# Finding the biaxial strain in the (001) plane at which Na9Ga4 (Cmcm) reaches a target volume per atom

We determine at what biaxial strain in the (001) plane the volume per atom of Na9Ga4 (Cmcm) comes to 27.3 Å³ within a tolerance of 0.1 Å³. The calculations are carried out with r2SCAN in the unnamed code. The setup permits computations at 0, +1, +2 and +3 %, and no further settings are included in the series.

At 0 %, the starting point of the search, the result is 25.8 Å³. As the current result is too low and stretching a crystal usually gives it more volume, the search continues on the side this indicates, with +2 %. That run gives 26.8 Å³.

From a straight line through the last two points, the target should lie at about +3.0 %. The closest setting that can be used is +3 %, which yields 27.3 Å³. The result therefore agrees with the target of 27.3 Å³ within the tolerance, and no further runs are needed.

The complete sequence of runs, from the first to the last, is given in the following table.

| strain (%) | volume per atom (Å³) |
|---|---|
| 0 | 25.8 |
| 2 | 26.8 |
| 3 | 27.3 |